## Biaxial strain in the (0001) plane and the band gap of WS2 (P6_3/mmc)

Calculations with LDA (VWN) in FLEUR MaX-R8.1 show at which biaxial strain in the (0001) plane the band gap of WS2 (P6_3/mmc) comes to 0.807 eV, within 0.020 eV. A separate relaxation with rVV10 gave the crystal structures used here. The calculations can be done at -1.5, 0, +1.5 and +3 % only.

The search begins at +3 %, with a result of 0.545 eV.

The search started from an extreme setting. That run gave a value that was too low. All remaining settings therefore lie on one side. The next choice was +1.5 %, which gave 0.809 eV. The result lies within the tolerance. No further runs are needed.